Finding a crystal with a target Debye temperature among crystals of space group R3m that contain sulfur

Among 9 crystals of space group R3m that contain sulfur, find one with a Debye temperature of 210.5 K (tolerance 9.0 K). Calculations: PBEsol in the unnamed code, one candidate per run.

Known mean atomic mass of each candidate:

```json
[
  {"candidate": "Zn2Cd2TeS3", "mean atomic mass (u)": 72.4},
  {"candidate": "Cd5Te2Se2S", "mean atomic mass (u)": 100.7},
  {"candidate": "MgGaInS4", "mean atomic mass (u)": 48.2},
  {"candidate": "Zn4CdSe2S3", "mean atomic mass (u)": 62.8},
  {"candidate": "Hg5Te2Se2S", "mean atomic mass (u)": 144.8},
  {"candidate": "CuSiAsS", "mean atomic mass (u)": 49.7},
  {"candidate": "Zn3Be2SeS4", "mean atomic mass (u)": 42.1},
  {"candidate": "ZnHgSeS", "mean atomic mass (u)": 94.3},
  {"candidate": "Zn5Cd2Te6S", "mean atomic mass (u)": 96.4}
]
```

Earlier results for crystals of space group R3m that contain sulfur show that a higher mean atomic mass mostly goes with a lower Debye temperature, which guides the choice here.

First up: MgGaInS4, giving 245.8 K. Too high. A higher mean atomic mass should help, so Zn4CdSe2S3 (62.8 u) comes next and yields 283.8 K. The result of Zn4CdSe2S3 moved away from the target, so the mean atomic mass is only part of the picture. Since the value is too high, the next candidate is ZnHgSeS, whose mean atomic mass is higher (94.3 u). Result: 208.5 K. It matches 210.5 K, which ends the search after three runs.